This page follows a search among 10 crystals that contain arsenic for a density of 4.53 g/cm³, within 0.07 g/cm³. Each candidate gets its own PBE calculation in CP2K. For each candidate we already know the mean atomic mass, as listed below.

```
candidate   structure  mean atomic mass (u)
Li2As3           C2/m                  47.7
GaIn5As6           Cm                  91.1
Al3As2P            Cm                  43.6
Ga5As4P           R3m                  67.9
Ga2AsP          F-43m                  61.3
Ga3SbAs2         P3m1                  80.1
GeAs2Te2S2       Imm2                  77.4
YAsO4        I4_1/amd                  38.0
Ga2SbAs           R3m                  84.0
Ta3As5           Pmmm                 114.7
```

Earlier results for crystals that contain arsenic suggest a rule of thumb. If the mean atomic mass is higher, the density is mostly higher as well, and this steers the search.

1. The first candidate is GeAs2Te2S2, and its density comes out as 4.67 g/cm³.
2. Too high, so we pick Ga2AsP, with a lower mean atomic mass of 61.3 u, and get 4.54 g/cm³.

So this crystal is the one we look for, found after two runs.